# Mean nearest-neighbour distance as the selection criterion among crystals that contain rhodium

This search looked for a mean nearest-neighbour distance of 2.7526 Å, within 0.0300 Å, among 11 crystals that contain rhodium. The mean nearest-neighbour distance was computed candidate by candidate with MACE-MPA-0 in MACE 0.3.16.

Known values of the mean atomic mass for the candidates were as follows.

```
candidate   structure  mean atomic mass (u)
Sc3RhC4          Immm                  35.7
Al3Ni2Rh         C2/m                  50.2
Co2RhRu        P4/mmm                  80.5
AuRh3      Cu3Au type                 126.4
Pt2RhIrO8        Immm                  67.8
NiRh2          I4/mmm                  88.2
FeRh2Sb        I4/mmm                  95.9
Fe5Rh4Ir         P4/m                  88.3
Cu6RhIr         P-6m2                  84.6
AlRh2          I4/mmm                  77.6
LiRhO2           R-3m                  35.5
```

Among crystals that contain rhodium, a higher mean atomic mass had mostly gone with a larger mean nearest-neighbour distance in earlier results. The search used this as a guide, within crystals that contain rhodium only. The first candidate was AlRh2, with a calculated mean nearest-neighbour distance of 2.5510 Å. The result lay below the target. The next candidate, FeRh2Sb, had a higher mean atomic mass (95.9 u) and gave 2.7439 Å. It matched 2.7526 Å within the tolerance, which identified it as the crystal looked for. The search took two runs.